# The pressure required for a chosen mean nearest-neighbour distance in Na3SbO3 (I-43m)

We wish to determine the pressure for which Na3SbO3 (I-43m) has a mean nearest-neighbour distance of 2.108 Å, allowing a tolerance of 0.003 Å. Each trial is a calculation with PBE, carried out in VASP. Runs may be carried out at 0, 3, 6 and 9 GPa, and at no other settings.

We begin at 6 GPa, which yields 2.127 Å. Because pressure usually brings the atoms closer together, a result that is too high tells us on which side of the current setting to look. The next run uses 9 GPa and yields 2.108 Å. This agrees with the target within the tolerance, and the search concludes.